Using PET-OMat-S+D3(BJ) in UPET, I calculate the longitudinal speed of sound of 15 crystals that contain tellurium one at a time until one gives 2.88 km/s within 0.04 km/s.

I list below the volume per atom of each candidate, as known from earlier calculations.

| candidate | volume per atom (Å³) |
|---|---|
| Cd6Te5Se (P31m) | 33.640 |
| Mg3Te2Se (P3m1) | 30.503 |
| Zn3Cd3Te4S2 (Pm) | 28.076 |
| BeTe2 (Pa-3) | 22.116 |
| Zn5Te3Se2 (I-4m2) | 25.932 |
| Cd4Te2SeS (P-42m) | 30.652 |
| In4Cu4TeSe3S4 (P1) | 23.096 |
| HgZnTe2 (R3m) | 31.604 |
| Mg3Zn2CdHg2Te8 (C2) | 32.403 |
| Cd6TeS5 (P31m) | 26.612 |
| GaAuTe2 (I-42d) | 29.869 |
| Cd4HgTeSe4 (Cm) | 29.989 |
| Cd2HgTe3 (P3m1) | 34.883 |
| Zn4Te3Se (P3m1) | 26.826 |
| Mg3Zn3Te2Se4 (Cm) | 26.230 |

Among crystals that contain tellurium, those with a larger volume per atom have mostly shown a lower longitudinal speed of sound in earlier results. I relied on this when selecting candidates.

The first candidate is Zn3Cd3Te4S2, with a longitudinal speed of sound of 3.61 km/s.

Since the value is above the target, I choose Cd2HgTe3, whose volume per atom is larger at 34.883 Å³. Its result is 2.87 km/s.

So this crystal is the one I was looking for, found after two runs.